We search for the strain along [11-20] under uniaxial stress that brings the minimum direct gap of BN (wurtzite) to 9.553 eV within 0.010 eV, using GFN1-xTB in tblite. Runs are available at -2.4, -1.6, -0.8 and 0 % and at no other setting.

The first run, at 0 %, gives 9.659 eV.
The opening run at the edge of the range returns a value above the target. That leaves settings on one side only, and −1.6 % comes next, with a result of 9.547 eV.
At −1.6 %, we obtain 9.547 eV, within the tolerance of the target, after two runs.